# Determination of the pressure at which MoS2 (P6_3/mmc) attains a specified density

At which pressure does the density of MoS2 (P6_3/mmc) come to 5.48 g/cm³, to within 0.02 g/cm³? This is answered here by PBE+D3(BJ) calculations using GPAW 26.7.0. Calculations are available only at the settings 0, 1.5, 3 and 4.5 GPa.

Starting at 0 GPa, the calculation yields 5.13 g/cm³. A value that is too low has been obtained up to this point. Given that pressure raises the density, the next run is made at 3 GPa. The result is 5.38 g/cm³. A linear estimate from the last two results places the target near 4.2 GPa. The closest setting available is 4.5 GPa, which yields 5.48 g/cm³. Agreement with the target within the tolerance is reached, and the search is closed, three runs having been made.

The following table lists every run mentioned in the preceding text, in the sequence in which the runs were made.

```
pressure (GPa)  density (g/cm³)
0                          5.13
3                          5.38
4.5                        5.48
```